Setting strain along [1-100] under uniaxial stress so that Au5Sn (R32) has the wanted mean nearest-neighbour distance

Target: a mean nearest-neighbour distance of 2.856 Å for Au5Sn (R32), with a tolerance of 0.004 Å. The setting to vary is the strain along [1-100] under uniaxial stress, and the calculations use PET-OMat-S in UPET. The settings available for the runs are -4.5, -3, -1.5 and 0 %, and no others.

We start at 0 % and get 2.943 Å. The current value is too high. From physics, stretching a crystal usually moves its atoms apart. That points us to -1.5 %, and the run gives 2.927 Å. This moved in the right direction, though not far enough. The next run is further on, at -4.5 %, and gives 2.855 Å. This is within the tolerance, so the search ends here.